The aim is to find the strain along [010] under uniaxial stress at which the band gap of Na2TeH2O (Pm) reaches 1.266 eV, within 0.006 eV. This is determined from PBEsol calculations in VASP 6.6.1. No runs can be made at settings other than -3, -2, -1 and 0 %.

The search begins at 0 %, which gives 1.393 eV.

The first run used the setting at one end of the range. Its value was too high. Only settings on one side are left, so -2 % is next. It gives 1.313 eV.

From a straight line through the two latest points, the target lies at about -3.2 %. At -3 %, the nearest setting, the result is 1.268 eV.

This meets the target within the tolerance. The search ends after three runs.

The following table gives every run described above, in chronological order.

| strain (%) | band gap (eV) |
|---|---|
| 0 | 1.393 |
| -2 | 1.313 |
| -3 | 1.268 |